My goal was a minimum optical phonon frequency of 195.14 cm⁻¹ for MoSiC2 (P-4m2), within 0.40 cm⁻¹, by adjusting the pressure. I did the calculations in CP2K 2026.2 at the LDA level. Any run I do has to be at one of 0, 2.5, 5 and 7.5 GPa, as no other settings are possible.

The first calculation was at 0 GPa. It came out at 203.39 cm⁻¹. The value from my first run was too high, and that run had used the last setting available in that direction. That left one side only, so I tried 5 GPa and got 197.90 cm⁻¹. Following a straight line through the last two results, I expected the target near 7.5 GPa. So I tried 7.5 GPa, the nearest setting, and got 195.03 cm⁻¹. This is close enough to 195.14 cm⁻¹, and the search ended with that run.